This page records a search for the share of Zn replaced by Cd that gives ZnS (P6_3mc) a mean nearest-neighbour distance of 2.3876 Å, within 0.0100 Å. All runs were made with MACE-MPA-0 in MACE 0.3.16. No settings other than 0, 37.5, 62.5, 87.5 and 100 % are accessible for the runs.

First, 62.5 % is tried. This gives 2.4413 Å.

This is too high, and with one run it is not yet known which way to go. A second run is made at 37.5 %, giving 2.3945 Å. Since the tolerance is satisfied, the search stops at this point, after two runs.